The question for this part of the work was at what biaxial strain in the (001) plane the density of TiH2 (fluorite) comes to 4.04 g/cm³, within 0.01 g/cm³. We answered it with MACE-MPA-0 calculations in MACE. Our runs are restricted to -4.5, -3, -1.5 and 0 %, which means any answer must come from among these points.

The first run, at 0 %, gave 3.89 g/cm³.
The value obtained so far was too low, and since stretching a crystal usually lowers its density, the search moved to −3 %, which gave 3.99 g/cm³.
A straight line through the last two runs reaches the target at about −4.5 %. The nearest available setting is −4.5 %, and the run there gave 4.04 g/cm³.
This lies within the tolerance, so the search ended here after three runs.